## A target substitution energy among lead-doped crystals

The goal is to find, among 11 lead-doped crystals, one with a substitution energy of 1.009 eV to within 0.200 eV. We compute the substitution energy candidate by candidate, using PBEsol in the unnamed plane-wave code. From earlier calculations we already know the change in volume per atom of each candidate:

```
candidate   crystal structure                      defect  change in volume (%)
Ga5In2P7                 Imm2  Pb-doped, cell of 28 atoms                   1.4
In5P3N2                   R3m  Pb-doped, cell of 30 atoms                   1.3
AlCo                CsCl type  Pb-doped, cell of 32 atoms                   3.0
In3Pd2                  P-3m1  Pb-doped, cell of 30 atoms                   0.9
CdP2                   Pna2_1  Pb-doped, cell of 24 atoms                   3.7
AlAgO2                 Pna2_1  Pb-doped, cell of 32 atoms                   4.3
GaCo                CsCl type  Pb-doped, cell of 32 atoms                   2.9
Cr2WP3                  P-6m2  Pb-doped, cell of 24 atoms                   7.1
GeTe                      R3m  Pb-doped, cell of 54 atoms                   1.1
Sc6In2O                 Fm-3m  Pb-doped, cell of 36 atoms                   0.2
Cs4AgAu3O4               Fmm2  Pb-doped, cell of 36 atoms                   2.1
```

Here is what guides the choice: among lead-doped crystals, a larger change in volume per atom mostly goes with a higher substitution energy, going by earlier results.

The first candidate is Pb-doped Ga5In2P7, and it gives 1.580 eV. The value is too high. A crystal with a smaller change in volume per atom is taken next, Pb-doped GeTe (1.1 %), and gives −0.281 eV. Below the target. Next is Pb-doped In5P3N2, whose change in volume per atom is larger at 1.3 %, giving 1.145 eV. That matches 1.009 eV, so the search ends here after three runs.